### Finding a crystal with a target Fermi velocity among crystals that contain iron

Which of 11 crystals that contain iron has a Fermi velocity of 4.9 ×10⁵ m/s, within 0.1 ×10⁵ m/s? To answer this, we run SCAN calculations in VASP, one candidate at a time. Before these calculations, we relax the crystal structures with PBE. We already know the mean atomic mass of all candidates, as the following table shows.

```
candidate,structure,mean atomic mass (u)
FeAgSeO,R3m,64.67
MnFeCo2,P4/mmm,57.16
MnAl2Fe,P4/mmm,41.19
Fe3Pt,Cu3Au type,90.65
FeCo3,Cu3Au type,58.16
FeCo2Ni,P4/mmm,58.10
FePd,R-3m,81.13
MnFeNiPt,Pmmm,91.14
MnFe2Co,P3m1,56.39
FeCoNiPt,Pmmm,92.14
Fe2SO,R-3m,39.94
```

Earlier results show a trend for crystals that contain iron. When their mean atomic mass is higher, their Fermi velocity is mostly higher as well, so I let this guide the choice. The first candidate is Fe2SO, and its Fermi velocity is 1.5 ×10⁵ m/s. Because the result is too low, we move to a higher mean atomic mass and choose FeCoNiPt (92.14 u). Its result is 4.9 ×10⁵ m/s. That is close enough to 4.9 ×10⁵ m/s, and the search ends with this crystal.